For WMoSi2Ge2 (C2/m), which biaxial strain in the (010) plane gives an in-plane stress of 3.04 GPa? A result within 0.60 GPa counts. We find out with PET-OMAD-S in UPET 0.3.1. Pick from -1.5, -0.75, +0.75 and +1.5 %. Those are the only settings we can run.

The first run, at -0.75 %, gives -3.28 GPa. The last value was too low. Since more stretching needs more tensile stress, the right move is toward +0.75 %. The result there is 3.11 GPa. Good, that is within the tolerance. No more runs are needed.